## Determination of the biaxial strain in the (010) plane at which ZrTiH2 (Pmmm) reaches a specified strain normal to the plane

At which biaxial strain in the (010) plane does the strain normal to the plane of ZrTiH2 (Pmmm) come to -0.910 %, to within 0.200 %? Calculations with PBE in ABINIT are used to answer this. Calculations are available only at the following settings: -2, -1, +1 and +2 %.

The first run, at -1 %, gives 0.908 %. So far the result is too high. It is known that a crystal that is stretched in a plane usually gets thinner across it. The search therefore moves to +1 %, which yields -0.819 %. This value meets the target of -0.910 % within the tolerance, which concludes the search.